## Matching a target work function within films with (100) faces

This brief looks among 12 films with (100) faces for one with a work function of 3.5 eV, with a tolerance of 0.1 eV. Runs use PBEsol in VASP, one candidate at a time.

For each candidate, the mean nearest-neighbour distance is already known from earlier calculations:

```
candidate        crystal structure                    film  mean nearest-neighbour distance (Å)
CaSi(100)                     Cmcm                   6.7 Å                               2.7125
CoW2B2(100)                   Immm                   4.7 Å                               2.0469
ZrTiPt2Si2(100)             Pmn2_1                   3.8 Å                               2.5221
La2Sb(100)                  I4/mmm                   4.6 Å                               3.1820
FeCoB2(100)                 Pmn2_1                   9.0 Å                               1.9260
Pt2Si(100)                  I4/mmm                   3.9 Å                               2.4096
ZrNiSi2(100)                Pmn2_1                   7.7 Å                               2.4084
Ni2CuPd(100)                     –  8 Å, Pd at the surface                               2.4430
AgAuPdSn(100)               Pmn2_1                   7.0 Å                               2.8251
AlCuAg(100)                   C2/m                  19.7 Å                               2.6265
NbCo2SbS2(100)              Pmn2_1                   7.2 Å                               2.2455
CrO2(100)                 P4_2/mnm                   6.6 Å                               1.8206
```

Among films with (100) faces, a larger mean nearest-neighbour distance has mostly gone with a smaller work function in earlier results. This guides which candidate I try next. The first candidate is NbCo2SbS2(100), and its work function comes out as 4.5 eV. That is too high, so I turn to a crystal with a larger mean nearest-neighbour distance: CaSi(100), at 2.7125 Å. It gives 3.5 eV. This is the crystal I was looking for, so the search ends here.